## Using the strain along [11-20] under uniaxial stress to bring the volume per atom of GaAlP2 (P3m1) to a wanted value

The task in this exercise is to find the strain along [11-20] under uniaxial stress that brings the volume per atom of GaAlP2 (P3m1) to 21.76 Å³, to within 0.02 Å³, using GFN1-xTB as implemented in tblite 0.8.0. Calculations are available only at the following settings: -1.5, -0.75, 0, +0.75 and +1.5 %.

The first run, at +1.5 %, gives 22.11 Å³. The value so far is too high. Because stretching a crystal usually gives it more volume, the next setting should lie on the side this indicates, so we try +0.75 %. It gives 22.03 Å³.

Next, a straight line through the two latest points suggests about -1.78 %. The nearest available choice, -1.5 %, yields 21.77 Å³. Since this result is within the tolerance of the target, no further run is needed.